This search looks for the pressure at which the lattice parameter c of Ni2Ge (P6_3/mmc) equals 5.043 Å, with a tolerance of 0.010 Å. The calculations are done with PET-OMat-S in UPET. The accessible settings are limited to 0, 5, 10, 15 and 20 GPa.

The search begins at 10 GPa, which gives 4.991 Å.

The current result is too low, and pressure usually shortens the lattice parameters. This points to 0 GPa as the next setting. The run there gives 5.102 Å.

A straight line through the last two runs reaches the target at about 5.3 GPa. The nearest available setting is 5 GPa, which gives 5.044 Å.

This meets the tolerance. The search is complete.